For ZnSe (zinc blende), I searched for the share of Se replaced by Te that sets its volume per atom to 28.5 Å³, within 0.3 Å³, using Stillinger-Weber in LAMMPS 22 Jul 2025. The settings available to me were limited to 0, 25, 50, 75 and 100 %.

At 25 %, the result is 24.3 Å³. Too low, but a single run does not show which way the value moves. A second run at 50 % gives 25.6 Å³. I moved the right way but fell short, so next came 100 %, which gives 28.4 Å³. This falls within the tolerance, and I stopped there.

For completeness, here are all the runs described above, in the order I made them.

| share replaced (%) | volume per atom (Å³) |
|---|---|
| 25 | 24.3 |
| 50 | 25.6 |
| 100 | 28.4 |